# Finding the wanted mean nearest-neighbour distance among crystals of space group Pm-3m that contain sulfur

The question is which of 14 crystals of space group Pm-3m that contain sulfur has a mean nearest-neighbour distance of 2.562 Å, within 0.030 Å. I calculate the mean nearest-neighbour distance with PET-OMat-S in UPET 0.3.1, one candidate at a time. Here is the known mean atomic mass of every candidate.

```
candidate  mean atomic mass (u)
Sn4Se3S                   92.98
Sc4Se3S                   56.10
Ba4SeS3                   90.56
S                         32.06
Mg3ZnS4                   33.32
Sn4TeS3                   87.33
Hg3PbS4                  117.15
ScMn3S4                   42.25
ZnSn3S4                   68.72
Sn4Te3S                  111.21
ZnIn3Se3S                 84.85
Cd4TeS3                   84.18
Ba4Te3S                  120.52
Ca3CS                     32.86
```

I let earlier results for crystals of space group Pm-3m that contain sulfur guide the choice. In those, the mean nearest-neighbour distance is mostly larger where the mean atomic mass is higher.

For Ba4Te3S, the first candidate, the mean nearest-neighbour distance comes out at 3.479 Å.

The value is too high. Next is S, with a lower mean atomic mass of 32.06 u, and it gives 2.583 Å.

It falls within the tolerance, so this crystal is the one, found after two runs.